Adjusting pressure to reach a target volume per atom for LuNbSiGeO8 (I-4m2)

I want the pressure that brings the volume per atom of LuNbSiGeO8 (I-4m2) to 10.86 Å³, within 0.02 Å³, and I find it through PET-OMAD-S calculations in UPET. Runs are possible at 0, 2, 4 and 8 GPa, and at no settings outside this list.

I start at 0 GPa, which gives 11.26 Å³.

The value so far is too high. Since pressure lowers the volume per atom, I moved to 2 GPa, which gave 11.15 Å³.

From the last two runs, a linear estimate gives roughly 7.3 GPa. I use 8 GPa, as close as the settings allow, and get 10.86 Å³.

That is within the tolerance, so the search stops here.

All runs described so far are summarized below, listed in the order they were made.

```
pressure (GPa)  volume per atom (Å³)
0                              11.26
2                              11.15
8                              10.86
```